Among 12 crystals that contain zirconium, one is wanted with a formation energy of -3.31 eV/atom, give or take 0.09 eV/atom. The formation energy comes from PBEsol calculations in VASP 6.6.1, run for one candidate at a time. Here are the candidates together with their mean nearest-neighbour distance, as found in earlier calculations.

<table>
<tr><th>candidate</th><th>structure</th><th>mean nearest-neighbour distance (Å)</th></tr>
<tr><td>SrCaZrTiO6</td><td>Pmm2</td><td>2.032</td></tr>
<tr><td>Zr4BS2N</td><td>P-3m1</td><td>2.408</td></tr>
<tr><td>ZrHf2C3</td><td>P2/m</td><td>2.309</td></tr>
<tr><td>ZrTiPb2O6</td><td>Pmm2</td><td>2.036</td></tr>
<tr><td>Zr4HfAlN6</td><td>Pm</td><td>2.180</td></tr>
<tr><td>ZrTaW2Mo4</td><td>R-3m</td><td>2.729</td></tr>
<tr><td>BaZrSe3</td><td>Pnma</td><td>2.760</td></tr>
<tr><td>Ba2ZrTiO6</td><td>P4mm</td><td>2.139</td></tr>
<tr><td>La2MgZrO6</td><td>P2_1/c</td><td>2.143</td></tr>
<tr><td>ZrTaNbN3</td><td>Amm2</td><td>2.189</td></tr>
<tr><td>ZrCrO5</td><td>Pm</td><td>1.795</td></tr>
<tr><td>BaSc2ZrO6</td><td>P4/mmm</td><td>2.135</td></tr>
</table>

Among crystals that contain zirconium, a larger mean nearest-neighbour distance has mostly gone with a higher formation energy in earlier results. That is a useful guide for picking the next candidate. Starting with BaSc2ZrO6, the calculation gives -3.01 eV/atom. Since the result is above the target, a crystal with a smaller mean nearest-neighbour distance comes next. SrCaZrTiO6, at 2.032 Å, gives -3.28 eV/atom. The result falls within the tolerance, so this crystal is the answer and no more candidates need checking.